**Looking for the right mean nearest-neighbour distance among crystals of space group Cm**

Here the goal is a mean nearest-neighbour distance of 2.72 Å, to within 0.03 Å, and the candidates are 11 crystals of space group Cm. Using PBEsol in VASP 6.6.1, we calculate them one at a time. The table below gives the mean atomic mass, which is known for all candidates:

| candidate | mean atomic mass (u) |
|---|---|
| B3AsP2 | 28.2 |
| Al4GaInN6 | 31.4 |
| MnHgS2 | 79.9 |
| Sc3AlGaN5 | 30.2 |
| CdGeAs2 | 83.7 |
| Sc2Al3BN6 | 22.1 |
| ZnBe2CdTe2Se2 | 76.1 |
| Al2GaBP4 | 32.3 |
| Cd4Se3S | 89.8 |
| GaIn2Sb3 | 110.8 |
| Al5Ga3As4P4 | 48.0 |

For crystals of space group Cm, earlier results show that mean atomic mass and mean nearest-neighbour distance tend to rise together: a higher mean atomic mass mostly means a larger mean nearest-neighbour distance. We use this to pick the next candidate.

The first candidate is Al5Ga3As4P4, with a mean nearest-neighbour distance of 2.36 Å.

The value lies below the target. A crystal with a higher mean atomic mass should help, so Cd4Se3S (89.8 u) is next, giving 2.58 Å.

That is too low, so the next pick has a higher mean atomic mass: GaIn2Sb3, at 110.8 u. It gives 2.72 Å.

After three runs, GaIn2Sb3 hits the target with 2.72 Å.